### Target elastic constant C13 within crystals of 5 elements: candidate search

Which of 11 crystals of 5 elements has an elastic constant C13 of 172.27 GPa, within 5.00 GPa? Candidates are calculated one after another with PET-OMat-S in UPET. Values of volume per atom already calculated for the candidates are collected in the following table.

```
candidate              volume per atom (Å³)
Hf2TaNbC2N2 (R3m)                    11.599
TaNbW2CN3 (P4mm)                     10.655
ZrHfSiGeS2 (P-4m2)                   17.292
Nb2V2Si4As3P (I4mm)                  15.196
ZnAgAuGeTe4 (I-4)                    31.241
MgCdCu4Sn2S8 (P-42m)                 21.374
TbYZr2Cu4Ru4 (P3m1)                  16.747
MnCuAgSnSe4 (I-4)                    25.785
AlFeBiAsO6 (R3)                      12.658
Mg2MnNi4RhC2 (I4/mmm)                11.502
TiTa2Nb2WN6 (P-6)                    11.333
```

Earlier results for crystals of 5 elements show that those with a larger volume per atom mostly have a lower elastic constant C13. This is used to guide the choice of candidates.

First, TaNbW2CN3 is calculated. Its elastic constant C13 is 182.38 GPa. The result is too high. Hf2TaNbC2N2, whose volume per atom is larger at 11.599 Å³, follows and gives 172.11 GPa. The search among the crystals ends here, since this one fulfils the condition.